Screening crystals that contain antimony for a target estimated Vickers hardness

Search among 12 crystals that contain antimony for an estimated Vickers hardness of 2.97 GPa, tolerance 0.10 GPa. Method: SevenNet-0 in SevenNet, one candidate per run.

Earlier calculations give the bulk modulus of each candidate:

| candidate | bulk modulus (GPa) |
|---|---|
| Ga5SbAs2P2 (R3m) | 58 |
| Ga3InSb4 (Amm2) | 39 |
| Al6SbAs2P3 (C2) | 79 |
| In3SbAs2 (P3m1) | 39 |
| AlGaInSb3 (P3m1) | 41 |
| Al3InSb2P2 (R3m) | 53 |
| AlGaIn2Sb4 (Cm) | 39 |
| In6Sb2AsP3 (Cm) | 41 |
| In5SbAs2P2 (R3m) | 42 |
| Al2Ga5Sb4As3 (R3m) | 47 |
| In5Sb2P3 (I-4m2) | 43 |
| Al5SbAs2P2 (R3m) | 71 |

Guide for the choice: among crystals that contain antimony, a higher bulk modulus has mostly come with a higher estimated Vickers hardness in earlier results. Run 1 is Ga3InSb4. The estimated Vickers hardness comes out at 2.15 GPa. The value falls short. A crystal with a higher bulk modulus should help. Al2Ga5Sb4As3, at 47 GPa, gives 2.92 GPa. This crystal fits the target 2.97 GPa. The search ends here, after two runs.